Among 10 crystals of space group P-4m2 that contain oxygen, I looked for one with a density of 7.6 g/cm³ (within 0.2 g/cm³), calculating the candidates one after another with PBE in VASP.

For all candidates the mean atomic mass is known in advance, as shown in the following table.

```
candidate,mean atomic mass (u)
Ge2TeO4,48
Cr2PbO3,60
BiTe3O2,104
LaO4,41
Mg2SO,24
La2NbO3,70
La2Bi2S4OF,86
MgZn5O6,37
Zn3In4O,84
Bi2Te2O,138
```

Since earlier results for crystals of space group P-4m2 that contain oxygen show that a higher mean atomic mass mostly comes with a higher density, that relation is used to decide which candidate to try.

The first candidate is Ge2TeO4, and its density comes out at 5.3 g/cm³. Being too low, this calls for a candidate with a mean atomic mass that is higher. La2Bi2S4OF, at 86 u, gives 6.4 g/cm³. From a straight line through the last two points, the target should lie at a mean atomic mass of around 127 u. Bi2Te2O, at 138 u, is the closest of those left and gives 7.7 g/cm³. This crystal fits the requirement, so no further candidates need to be checked.